Finding the biaxial strain in the (001) plane that gives SiO2 (C2/c) the wanted minimum direct gap

Let's find, for SiO2 (C2/c), the biaxial strain in the (001) plane at which the minimum direct gap is 5.66 eV, allowing 0.01 eV either way. The calculations are done with PBEsol in VASP 6.6.1. Our options for the calculation are 0, +0.75, +1.5 and +2.25 %. Any answer has to be one of these.

Starting with 0 %, the result is 5.75 eV.

Look at where we started: an end of the range, and the value was already too high. Only one direction is left, so we go to +1.5 %, which gives 5.57 eV.

A linear estimate from the last two runs points to about +0.75 %. Taking the nearest available setting, +0.75 %, we get 5.66 eV.

Close enough to 5.66 eV, and the search ends after three runs.

All the runs just described are collected below, in the order they were carried out.

| strain (%) | minimum direct gap (eV) |
|---|---|
| 0 | 5.75 |
| 1.5 | 5.57 |
| 0.75 | 5.66 |